Matching a target volume per atom within a set of crystals of space group P4/mmm

We want to find which of 11 crystals of space group P4/mmm has a volume per atom of 16.350 Å³, within 0.700 Å³. We calculate the volume per atom for one candidate at a time with PET-OMat-S in UPET 0.3.1.

The table below lists the known mean atomic mass of each candidate.

| candidate | mean atomic mass (u) |
|---|---|
| Ni2CN | 36 |
| FeNi2Pd | 70 |
| SrMgF4 | 31 |
| CsSnI2Cl | 108 |
| Ti3NbMo4 | 78 |
| AuPd | 152 |
| GaInN2 | 53 |
| CsHg4As3 | 145 |
| Al4CuIr5 | 113 |
| TiAlRh2 | 70 |
| Mn5Co4Pt | 71 |

The choice follows a trend from earlier results. In crystals of space group P4/mmm, the volume per atom is mostly larger when the mean atomic mass is higher.

1. The search opens with SrMgF4, which gives 13.541 Å³.
2. The value falls short of the target. We therefore try Ni2CN, which has a higher mean atomic mass of 36 u, and obtain 8.399 Å³.
3. Instead of approaching the target, the result for Ni2CN moves away from it. So the mean atomic mass is only part of the picture, and we carry on. Since the last value is too low, the next candidate is FeNi2Pd, with a higher mean atomic mass of 70 u. We obtain 12.294 Å³.
4. We fit a straight line to the last two results and obtain a mean atomic mass of about 105 u for the target. The closest remaining candidate, CsSnI2Cl with 108 u, gives 44.942 Å³.
5. A straight line through the last two results places the target at a mean atomic mass of about 75 u. Of the remaining candidates, Ti3NbMo4 comes closest (78 u), and it gives 16.105 Å³.

This matches 16.350 Å³ within the tolerance, so the search ends here after five runs.